The task is to find the biaxial strain in the (0001) plane at which Ti4C3N (R-3m) has a density of 5.246 g/cm³, to within 0.010 g/cm³. The calculations use GFN1-xTB in tblite 0.8.0. Calculations are available only at the following settings: -3, -2, -1 and 0 %.

At -3 %, the starting point, the result is 5.384 g/cm³.

The value so far is too high. Since stretching a crystal usually lowers its density, the next setting to try is -1 %, which gives 5.251 g/cm³.

This is close enough to 5.246 g/cm³ to stop, after two runs in total.